Given 10 crystals that contain carbon, we look for one whose band gap equals 1.1 eV within 0.1 eV, calculating candidates one by one with r2SCAN in VASP 6.6.1. Before the calculations, each structure was relaxed using PBE. Known values of the mean atomic mass for the candidates are as follows.

```
candidate   structure  mean atomic mass (u)
LiCNO              Cm                  12.2
Ti3SiC2      P6_3/mmc                  32.6
Ti2CO6           C222                  22.6
Si3GePb4C8      I-4m2                  67.6
Si4SnC5          P3m1                  29.1
CdHgC2O6          R-3                  43.3
NbVC2           P-6m2                  42.0
NbCrC2           R-3m                  42.2
TaSiC2          P-4m2                  58.3
Ti2Ta3NbC6         C2                  67.0
```

In earlier results for crystals that contain carbon, crystals with a higher mean atomic mass mostly have a smaller band gap. This rule, which applies to crystals that contain carbon, directs the search.

The first candidate is NbVC2. Its band gap comes out as 0.0 eV. The result falls short of the target. We therefore choose Si4SnC5, whose mean atomic mass is lower (29.1 u), and obtain 1.2 eV. The condition is satisfied, and the search is complete after two runs.